# Crystals that contain cadmium: screening by band gap

Which of 15 crystals that contain cadmium has a band gap of 0.8 eV, within 0.1 eV? The band gap is calculated with revPBE in GPAW 26.7.0, one candidate at a time. Before these calculations, all structures had been relaxed with r2SCAN. Each candidate with its known mean atomic mass:

```
candidate           mean atomic mass (u)
Cd4P6ICl (C2)                         66
MgZn2CdS4 (Amm2)                      49
CdCO3 (R-3c)                          34
MgCdSiGeO6 (R3)                       33
Cd2Hg3Te4Se (Imm2)                   142
Cd3Se2S (I-4m2)                       88
MgCdSeS (Pmm2)                        62
Cd2AsI (P-6m2)                       107
CdHgS2 (R3m)                          94
ZnCd2S3 (C2)                          64
Mg2ZnCd3Te6 (C222)                   101
Cd2SeS (P3m1)                         84
MgZnCd2Se4 (Imm2)                     79
CdSnO2 (P4/nmm)                       66
MgCdS2 (R-3m)                         50
```

Among crystals that contain cadmium, a higher mean atomic mass has mostly gone with a smaller band gap in earlier results. The choice of the next candidate relies on this, within crystals that contain cadmium only.

MgCdS2 comes first and gives 1.5 eV.

Above target, so a higher mean atomic mass is needed. Cd4P6ICl, at 66 u, gives 1.2 eV.

Linear estimate: a mean atomic mass of about 87 u. The nearest remaining candidate, Cd3Se2S (88 u), gives 0.8 eV.

This crystal is the one that was looked for. No further candidates are checked.